## Screening of crystals of space group P4/mmm for a target shear modulus

Sought: which of 11 crystals of space group P4/mmm has a shear modulus of 61.9 GPa, within 3.0 GPa. The shear modulus is calculated with PET-OMat-S in UPET, one candidate at a time. Values of mean nearest-neighbour distance from earlier calculations are given for each candidate in the table below.

| candidate | mean nearest-neighbour distance (Å) |
|---|---|
| VCrN2 | 2.05 |
| BaGa4Au3 | 2.77 |
| ZrCrCN | 2.17 |
| ZnPd | 2.67 |
| CdCuO2 | 2.27 |
| Ti2CuW | 2.71 |
| Al2AsP | 2.60 |
| Ti3TaCu2 | 2.73 |
| Zn2Fe3Ni5 | 2.51 |
| Ca4Mn2Ga2O11 | 2.04 |
| Cu3Ru | 2.56 |

Earlier results for crystals of space group P4/mmm show that those with a larger mean nearest-neighbour distance mostly have a lower shear modulus. This was used to guide the choice.

Ti2CuW is calculated first. Its shear modulus comes out as 44.8 GPa. Below target, so the next candidate has a smaller mean nearest-neighbour distance: Cu3Ru at 2.56 Å, giving 53.2 GPa. The value lies below the target. A smaller mean nearest-neighbour distance is therefore sought, and Zn2Fe3Ni5, at 2.51 Å, gives 73.6 GPa. The search is closed with no result. The results and the guiding rule place the mean nearest-neighbour distance of the wanted crystal between 2.51 Å and 2.56 Å. None of the candidates not yet tried has a mean nearest-neighbour distance in that range. The closest was Cu3Ru, with 53.2 GPa.